Which of the crystals that contain carbon has the wanted volume per atom

The aim is to find, among 11 crystals that contain carbon, a crystal whose volume per atom is 16.24 Å³, to within 0.60 Å³. Candidates are calculated one after the other using PBE+U in VASP 6.6.1.

The table below gives the known mean atomic mass for each candidate.

| candidate | structure | mean atomic mass (u) |
|---|---|---|
| GdB2C2 | P4/mbm | 41 |
| EuCo4C4 | P4_2/nmc | 48 |
| Eu2Y6Ir5C12 | C2/m | 78 |
| NdEuC12 | Fm-3m | 31 |
| Eu2Mn15Ga2C3 | R-3m | 59 |
| PrEuPt8C2 | P6/mmm | 156 |
| Na2EuP2C | P2_1/c | 45 |
| Eu4In2C | I4_1/amd | 121 |
| GdPd2C2 | Fddd | 79 |
| EuRu2GeC | Cmcm | 88 |
| Gd3WC7 | Cmcm | 67 |

Among crystals that contain carbon, a higher mean atomic mass has mostly gone with a larger volume per atom in earlier results. That is a useful guide for picking the next candidate. Starting with Eu2Y6Ir5C12, the calculation gives 15.55 Å³. That is too low, so the next candidate has a higher mean atomic mass: GdPd2C2, with 79 u. It gives 14.58 Å³. GdPd2C2 breaks the rule of thumb, moving away from the target. So the mean atomic mass is only a rough guide, and the search goes on from here. To bring the value up, a crystal with a higher mean atomic mass is needed. EuRu2GeC, with a mean atomic mass of 88 u, gives 16.60 Å³. The result falls within the tolerance, so this crystal is the answer and no more candidates need checking.